Finding a suitable minimum optical phonon frequency among crystals with the wurtzite structure

Among 16 crystals with the wurtzite structure, we search for one whose minimum optical phonon frequency equals 486 cm⁻¹ to within 3 cm⁻¹. Each candidate is calculated in turn with r2SCAN in the unnamed code. Earlier calculations provide the mean nearest-neighbour distance for all of the candidates, summarised in the table that follows.

| candidate | mean nearest-neighbour distance (Å) |
|---|---|
| ZnSe | 2.4539 |
| MnO | 2.0609 |
| SnC | 2.1822 |
| SiGe | 2.3964 |
| HgSe | 2.6761 |
| ZnS | 2.3336 |
| AgBr | 2.7007 |
| HgS | 2.5652 |
| CuI | 2.6040 |
| CdO | 2.1902 |
| ZnO | 1.9703 |
| BN | 1.5607 |
| MgTe | 2.7991 |
| InP | 2.5558 |
| TaN | 1.9615 |
| CdS | 2.5442 |

Among crystals with the wurtzite structure, a larger mean nearest-neighbour distance has mostly gone together with a lower minimum optical phonon frequency in earlier results, and the search makes use of this.

For SiGe, the first candidate, the calculated minimum optical phonon frequency is 78 cm⁻¹. This is too low, so a crystal with a smaller mean nearest-neighbour distance is chosen next: BN, with a mean nearest-neighbour distance of 1.5607 Å. It gives 487 cm⁻¹. That crystal meets the target within the tolerance, so the search concludes here, having taken two runs.